### Lattice parameter a of crystals of space group Imma that contain oxygen: locating a target value

Task: find, among 10 crystals of space group Imma that contain oxygen, a crystal whose lattice parameter a is 5.886 Å (tolerance 0.050 Å). Method: LDA, program: VASP, one candidate per run.

The mean atomic mass is already known for each candidate and is listed below.

| candidate | mean atomic mass (u) |
|---|---|
| RbVNiO6 | 32.3 |
| MgCdPbO4 | 58.3 |
| Mg2PtO4 | 44.0 |
| MgSi2O4 | 20.6 |
| WMoO6 | 47.0 |
| LiAlH2CO5 | 12.8 |
| MgZnO2 | 30.4 |
| MgSn2O4 | 46.5 |
| RbVMnO6 | 31.9 |
| MgGe2O4 | 33.4 |

For crystals of space group Imma that contain oxygen, earlier results indicate that the lattice parameter a is mostly larger where the mean atomic mass is higher. The choice of candidates follows this trend. The search begins with LiAlH2CO5, which gives 5.504 Å. The last result is too low, so the next candidate has a higher mean atomic mass: MgSi2O4, with 20.6 u. It gives 5.266 Å. Against expectation, MgSi2O4 moved the result away from the target. The mean atomic mass alone does not determine the outcome. The search goes on. Since the value is below the target, we move to a higher mean atomic mass and take MgGe2O4, whose mean atomic mass is 33.4 u. The result is 5.622 Å. From the last two results, a straight line places the target near a mean atomic mass of 42.9 u. Nearest among those left: Mg2PtO4 (44.0 u). Result: 5.868 Å. This crystal meets the target 5.886 Å within the tolerance, so it is the one sought. The search ends after four runs.